# Identification among crystals that contain aluminium of a crystal with a given effective hole mass

The aim is to identify, among 9 crystals that contain aluminium, one whose effective hole mass equals 0.896 mₑ within 0.030 mₑ. Each candidate is calculated separately in Quantum ESPRESSO using WC.

The following table lists the band gap of the candidates, taken from previous calculations.

| candidate | structure | band gap (eV) |
|---|---|---|
| InAlSb2 | P3m1 | 0.405 |
| LaScAl2O6 | R32 | 3.800 |
| AlIn3P4 | P-43m | 1.122 |
| Al3InP4 | P-43m | 1.627 |
| AlP | zinc blende | 1.444 |
| AlInP2 | P-4m2 | 1.478 |
| Al2PN | Pmc2_1 | 0.476 |
| AlInO3 | R-3 | 2.561 |
| YAlO3 | cubic perovskite | 2.810 |

Earlier results for crystals that contain aluminium show that those with a larger band gap mostly have a larger effective hole mass. This trend guides the choice of the next candidate.

1. Calculated first, AlIn3P4 gives an effective hole mass of 0.213 mₑ.
2. This lies below the target. With its larger band gap of 2.561 eV, AlInO3 is calculated next and gives 2.144 mₑ.
3. A linear estimate from the two most recent results places the target near a band gap of 1.631 eV. The closest remaining candidate is Al3InP4 (1.627 eV), which yields 0.346 mₑ.

After three runs, the search is closed without a result. The rule used to select candidates, taken together with the values already computed, places the required band gap between 1.627 eV and 2.561 eV. No untried candidate lies in this range. Of the crystals examined, Al3InP4 came nearest, with 0.346 mₑ.